**Setting the strain along [010] under uniaxial stress to get the target mean nearest-neighbour distance for MgZnHgTe3 (Imm2)**

My goal was a mean nearest-neighbour distance of 2.709 Å for MgZnHgTe3 (Imm2), within 0.001 Å, by adjusting the strain along [010] under uniaxial stress. I did the calculations in GPAW at the PBEsol level. Of all the settings, only -2, -1, 0, +1 and +2 % are open to me for runs.

The first calculation was at +2 %. It came out at 2.723 Å. The value so far was too high. Since stretching a crystal usually moves its atoms apart, I knew which side to go to, and the next run at +1 % gave 2.720 Å. A linear estimate from the two latest runs gives about -2.7 %. The nearest available setting is -2 %, and there the result was 2.709 Å. Close enough to the target, so I stopped here.